Tuning the lattice parameter b of MgGe2PbN4 (Cm) by pressure

We search for the pressure that brings the lattice parameter b of MgGe2PbN4 (Cm) to 5.4539 Å. The tolerance is 0.0080 Å. All runs use MACE-MPA-0 in MACE. The settings available for runs are 0, 2.5, 5, 7.5 and 10 GPa, and no others.

A run at 0 GPa comes first. It gives 5.6125 Å. So far the result is too high. Since pressure usually shortens the lattice parameters, the next run uses 5 GPa. The result is 5.5218 Å. The last change was in the right direction. It was too small, so 7.5 GPa comes next. It yields 5.4835 Å. The last two runs, joined by a straight line, hit the target near 9.4 GPa. The closest available setting is 10 GPa, which gives 5.4491 Å. This result meets the target. The search stops after four runs.